### Tuning the mean nearest-neighbour distance of AlBN2 (P-4m2) by adjusting the biaxial strain in the (110) plane

The target is a mean nearest-neighbour distance of 1.7159 Å for AlBN2 (P-4m2), to within 0.0020 Å. Runs with PBEsol in VASP at different values of the biaxial strain in the (110) plane are used to locate it. We were able to run the calculations at -3, -1.5, 0, +1.5 and +3 %, and at no other settings.

The initial setting is -1.5 %, and it gives 1.7016 Å. Because stretching a crystal usually moves its atoms apart, a result that is too low tells us which side of the range to try next. We therefore choose 0 % and obtain 1.7113 Å. The last step went the right way but not far enough, so the next run is at +1.5 %, further on. It gives 1.7210 Å. Since the settings 0 % and +1.5 % are neighbours and their results bracket the target of 1.7159 Å without either falling within the tolerance, no available setting satisfies the requirement. The closest is 0 %, which gives 1.7113 Å. A straight-line estimate puts the target at about +0.7 %.

The complete set of runs, in order of execution, is given in the table that follows.

| strain (%) | mean nearest-neighbour distance (Å) |
|---|---|
| -1.5 | 1.7016 |
| 0 | 1.7113 |
| 1.5 | 1.7210 |